A band gap of 1.2 eV is wanted, within 0.1 eV. The candidates are 11 crystals that contain oxygen. Each is calculated in turn, with PBEsol+D3(BJ) in VASP. A separate method, PBE, was used earlier to relax the structures. For each candidate, the mean atomic mass is known in advance. The values are as follows.

<table>
<tr><th>candidate</th><th>structure</th><th>mean atomic mass (u)</th></tr>
<tr><td>La2CuO4</td><td>I4/mmm</td><td>57.9</td></tr>
<tr><td>Ga2O3</td><td>R-3c</td><td>37.5</td></tr>
<tr><td>MgZn4CdO6</td><td>P3m1</td><td>41.2</td></tr>
<tr><td>Zn2Al3GaO8</td><td>Cm</td><td>29.2</td></tr>
<tr><td>Zn3Cu2O5</td><td>R3m</td><td>40.3</td></tr>
<tr><td>Ga2O3</td><td>Cmcm</td><td>37.5</td></tr>
<tr><td>AlInO3</td><td>Cc</td><td>38.0</td></tr>
<tr><td>SiGe2SnO8</td><td>P2/m</td><td>35.0</td></tr>
<tr><td>ZnCdO2</td><td>P3m1</td><td>52.4</td></tr>
<tr><td>In2SiGeO7</td><td>Cm</td><td>40.2</td></tr>
<tr><td>ZnSnO3</td><td>R-3</td><td>46.4</td></tr>
</table>

Earlier results are available for crystals that contain oxygen. They show that those with a higher mean atomic mass mostly have a smaller band gap, and the candidates are chosen accordingly.

The search begins with AlInO3. It gives 2.2 eV.

The result is too high. A higher mean atomic mass is therefore sought. ZnSnO3 is chosen (46.4 u), and it gives 1.2 eV.

This crystal is accordingly the one looked for, and no further crystals are examined.